## Selecting a crystal with a set ionisation energy from films with (110) faces

The search covers 10 films with (110) faces and looks for an ionisation energy of 5.5 eV within 0.1 eV. Each candidate is calculated in turn with r2SCAN in the unnamed plane-wave code. The table lists the band gap for each candidate, taken from earlier calculations.

```json
[
  {"candidate": "LiH(110)", "crystal structure": "rock salt", "film": "5.7 Å", "band gap (eV)": 3.91},
  {"candidate": "Cd2SeS(110)", "crystal structure": "P4/mmm", "film": "5.5 Å", "band gap (eV)": 1.11},
  {"candidate": "ZnCdO2(110)", "crystal structure": "P4/mmm", "film": "11.5 Å", "band gap (eV)": 0.19},
  {"candidate": "LiCl(110)", "crystal structure": "rock salt", "film": "14.3 Å", "band gap (eV)": 5.94},
  {"candidate": "InAgSe2(110)", "crystal structure": "I-42d", "film": "8.6 Å", "band gap (eV)": 1.44},
  {"candidate": "MgZn4O5(110)", "crystal structure": "I4/mmm", "film": "6.4 Å", "band gap (eV)": 1.66},
  {"candidate": "AlAgSe2(110)", "crystal structure": "I-42d", "film": "8.5 Å", "band gap (eV)": 2.19},
  {"candidate": "ThCl4(110)", "crystal structure": "I4_1/amd", "film": "14.9 Å", "band gap (eV)": 4.08},
  {"candidate": "V2Cd2O7(110)", "crystal structure": "C2/m", "film": "16.6 Å", "band gap (eV)": 2.98},
  {"candidate": "BAs(110)", "crystal structure": "zinc blende", "film": "11.9 Å", "band gap (eV)": 0.42}
]
```

Within films with (110) faces, candidates with a larger band gap have mostly shown a higher ionisation energy in earlier results, which directs the selection. Run 1: InAgSe2(110), giving 5.9 eV. The result lies above the target, so the search moves to a smaller band gap. BAs(110), at 0.42 eV, gives 5.3 eV. The last two results give a linear estimate of about 0.76 eV for the band gap, so Cd2SeS(110), at 1.11 eV, is next. It gives 5.5 eV. This crystal is the match, found after three runs.